One candidate at a time, the transverse speed of sound of 10 crystals that contain palladium is calculated with PET-MAD-S 1.6 in UPET until one lies within 0.04 km/s of 1.46 km/s.

For each candidate, the mean nearest-neighbour distance is already known from earlier calculations:

```
candidate,structure,mean nearest-neighbour distance (Å)
HfPdGe2,P4/mmm,2.7999
K4PdPt,R-3m,3.2709
PdPtSiGe,P2_1/m,2.4570
CdPd2,cubic Laves,2.7815
Cs2Pd3S4,Fmmm,2.6410
LiGaPdH6,P-31c,1.7770
LaPd3,Cu3Au type,2.9684
Ba2PdH6,Cmce,2.0794
Zn2PdRu,Pmm2,2.6165
Ag2AuPd,Pmm2,2.8320
```

The choice draws on earlier results for crystals that contain palladium: those with a larger mean nearest-neighbour distance mostly show a lower transverse speed of sound.

First in line is HfPdGe2, whose transverse speed of sound is 1.86 km/s.

This is too high, so a crystal with a larger mean nearest-neighbour distance is next: K4PdPt, with 3.2709 Å. It gives 1.46 km/s.

Thus the crystal being looked for is found after two runs.